At which biaxial strain in the (001) plane does the strain normal to the plane of BiSb6AsSe12 (Pm) come to 0.696 %, to within 0.100 %? This question is addressed through PET-OMAD-S+D3(BJ) calculations carried out in UPET. The available settings are limited to -1, -0.5, +0.5 and +1 %, and calculations at intermediate values are not possible.

The initial run was made at +0.5 % and produced -0.562 %. It is established that a crystal that is stretched in a plane usually gets thinner across it. Given that the value so far is too low, the next setting to examine is -0.5 %, and its result is 0.632 %. This lies within the tolerance of the target, and the search is concluded after two runs.